We determine the volume per atom at which MgS (rock salt) attains a pressure of 3.1 GPa to within 0.1 GPa, using revPBE in the unnamed code. Runs can be carried out only at 17.567, 17.608, 17.665, 17.87, 17.933, 18.3 and 19.031 Å³, with no intermediate settings.

The first run, at 17.665 Å³, gives 2.7 GPa.

The value obtained so far is too low. It is known that a smaller volume means a higher pressure, so the search moves to 17.567 Å³ and obtains 3.1 GPa. This lies within the tolerance, and the search ends after two runs.